The strain along [100] under uniaxial stress is varied until the transverse strain of GaInN2 (P-4m2) comes to -0.586 %, within 0.050 %. The runs use PBE+D3(BJ) in CP2K 2026.2. The available settings are -2, -1, +1 and +2 %, and no others can be run.

The search starts at +1 %. The result is -0.276 %.

So far the result is too high. It is known that a crystal that is stretched in one direction usually shrinks across it. This points to +2 % as the next setting, which gives -0.556 %. This result is close enough to the target, so no further run is needed.